For KNbO3 (cubic perovskite), the biaxial strain in the (001) plane is varied until the mean nearest-neighbour distance lies within 0.0020 Å of 2.1421 Å. The mean nearest-neighbour distance at each setting is calculated with PBEsol in VASP. Runs are available only at -2, -1, 0, +1 and +2 %.

The search starts at 0 %, where the value is 2.1582 Å. The last result is too high. Given that stretching a crystal usually moves its atoms apart, the search continues with -2 %. The result there is 2.1262 Å. The last two results, joined by a straight line, point to about -1.0 %. We run the nearest available setting, -1 %, and obtain 2.1422 Å. This is within the tolerance, and the search ends.